Among 10 films that contain arsenic, which one has an electron affinity of 3.862 eV, within 0.040 eV? We calculate the electron affinity one candidate at a time with PBE in Quantum ESPRESSO 7.5. To start with, this is the band gap of each candidate from earlier calculations:

| candidate | crystal structure | film | band gap (eV) |
|---|---|---|---|
| BeSnAs2(11-20) | R3m | 4.0 Å | 0.822 |
| In2BAs3(11-20) | P3m1 | 4.1 Å | 1.466 |
| In5SbAsP3(11-20) | R3m | 4.3 Å | 1.581 |
| B7As2P5(110) | – | 11 Å, As at the surface | 0.346 |
| CdSiAs2(11-20) | – | 8 Å, As at the surface | 0.354 |
| GaAs(110) | zinc blende | 8.2 Å | 1.081 |
| Li2Zn2AsP(11-20) | R3m | 6.2 Å | 0.748 |
| Al2Ga4Sb4AsP(010) | – | 9 Å, P at the surface | 0.655 |
| TiTl2As2S6(10-10) | P-3 | 11.4 Å | 1.023 |
| GaInAs2(11-20) | R3m | 4.2 Å | 1.517 |

For films that contain arsenic, earlier results show that the band gap and the electron affinity mostly move in opposite directions, with a larger band gap going along with a smaller electron affinity, and that guides the search.

We start with TiTl2As2S6(10-10), and its electron affinity comes out as 3.909 eV.

We're above the target, so we pick In2BAs3(11-20), whose band gap of 1.466 eV is larger. That gives 3.778 eV.

A straight line through the last two results puts the target at a band gap of about 1.182 eV. Among the candidates left, GaAs(110) comes nearest with 1.081 eV, and it gives 3.871 eV.

That matches the target of 3.862 eV, so this is the crystal the search was after.